## Matching a wanted Drude plasma energy for ZrTe2 (CdI2 type) by adjusting the pressure

The task is to find the pressure that puts the Drude plasma energy of ZrTe2 (CdI2 type) at 3.80 eV, with a tolerance of 0.04 eV. We calculate with PBE+D3(BJ), using VASP. The available settings are 0, 2, 4 and 6 GPa. There are no runs at any other setting.

We start at 0 GPa. That gives 3.17 eV. We started at one end of the settings and landed too low. So the search continues on the only side left, with 2 GPa, giving 3.54 eV. On a straight line through the last two results, the target sits at about 3.4 GPa. At 4 GPa, the nearest setting, we get 3.81 eV. That is within the tolerance, so the search stops here.